I looked for an elastic constant C13 of 6.00 GPa, within 0.70 GPa, among 9 crystals that contain sodium. Each candidate was calculated in turn, using PET-OMat-S+D3(BJ) in UPET 0.3.1.

The table lists the mean nearest-neighbour distance of every candidate. These values come from earlier calculations.

| candidate | structure | mean nearest-neighbour distance (Å) |
|---|---|---|
| NaBeBi | P6_3/mmc | 2.747 |
| Na2SnTeO6 | R-3 | 2.021 |
| Na3SbS3 | R3c | 2.618 |
| Na3AsS4 | P-42_1c | 2.434 |
| CsNaPb2Cl6 | P4/mmm | 3.077 |
| NaLi5Sb2 | P3m1 | 2.713 |
| Na2SbNO6 | R32 | 1.712 |
| Na5PH2 | P4/mmm | 2.406 |
| Na2PdC2 | P-3m1 | 1.939 |

The choice follows a trend seen for crystals that contain sodium: where the mean nearest-neighbour distance is larger, the elastic constant C13 is mostly lower. The first candidate was Na3AsS4. Its elastic constant C13 came out at 9.49 GPa. Too high. Next was Na3SbS3, with a larger mean nearest-neighbour distance of 2.618 Å. The result was 19.05 GPa. That didn't follow the rule. The result for Na3SbS3 moved away from the target, so more than mean nearest-neighbour distance matters here. I kept going. To bring the value down, I chose NaBeBi, with a larger mean nearest-neighbour distance of 2.747 Å, and it gave −9.85 GPa. The last two results, on a straight line, call for a mean nearest-neighbour distance near 2.676 Å. Among the remaining crystals, NaLi5Sb2 is closest with 2.713 Å. Its result was 6.00 GPa. This one fits, so I stopped here.